**Searching crystals that contain aluminium for a target transverse speed of sound**

Can one of 11 crystals that contain aluminium reach a transverse speed of sound of 5.404 km/s? A match within 0.040 km/s counts. We test candidates one after another with PBE, run in the unnamed code.

Earlier calculations supply one number per candidate: its volume per atom. The table gives these numbers.

<table>
<tr><th>candidate</th><th>volume per atom (Å³)</th></tr>
<tr><td>Al3In3Sb2AsP3 (Pmm2)</td><td>26.73</td></tr>
<tr><td>Zn2CrAl3S8 (R-3m)</td><td>18.24</td></tr>
<tr><td>ScAlGa2O6 (R3)</td><td>10.15</td></tr>
<tr><td>LaSc2AlO6 (R3)</td><td>12.24</td></tr>
<tr><td>Al3GaCo4 (Im-3m)</td><td>11.68</td></tr>
<tr><td>ScAlO3 (P4/mbm)</td><td>9.63</td></tr>
<tr><td>Al2Ga3As4P (R3m)</td><td>23.05</td></tr>
<tr><td>AlCo2O4 (spinel)</td><td>10.03</td></tr>
<tr><td>Al3GaSbAs2P (Cm)</td><td>24.37</td></tr>
<tr><td>Al3GaIn2N6 (P3m1)</td><td>12.55</td></tr>
<tr><td>Al2Ga2As3P (Fmm2)</td><td>22.88</td></tr>
</table>

Among crystals that contain aluminium, a larger volume per atom mostly goes with a lower transverse speed of sound, according to earlier results. The search uses this to pick the next candidate. First up is Al3In3Sb2AsP3, with a transverse speed of sound of 2.638 km/s. That falls short. Next is ScAlO3, whose volume per atom is smaller at 9.63 Å³. The calculation yields 5.383 km/s. This is the crystal the search was looking for.